Which strain along [001] under uniaxial stress brings the density of YScAlN3 (Imm2) to 4.96 g/cm³? We accept results within 0.01 g/cm³. Each run is done with UPET at the PET-OMAD-S level. The list of possible settings is fixed: -1.2, 0, +1.2 and +2.4 %. Runs at other settings are not possible.

The first run, at 0 %, gives 4.93 g/cm³.

So far the result is too low. From physics, stretching a crystal usually lowers its density. The next setting is chosen on the side this points to. −1.2 % gives 4.96 g/cm³.

That is within the tolerance of the target. The search ends here.